We want to find the biaxial strain in the (001) plane at which SrLi2Nb2O7 (I4/mmm) has a volume per atom of 11.931 Å³, within 0.020 Å³. The runs are done with PBE in the unnamed plane-wave code. Keep in mind that calculations are available only at -2, -1, 0, +1 and +2 %, so the answer has to be one of these settings.

A first run at 0 % gives 12.105 Å³. So far the result is too high. Recall that stretching a crystal usually gives it more volume. Following that, we try -1 % next and obtain 12.023 Å³.

A linear estimate from the last two points puts the target near -2.1 %. We take the closest setting, -2 %, and obtain 11.943 Å³. That is within the tolerance, which ends the search after three runs.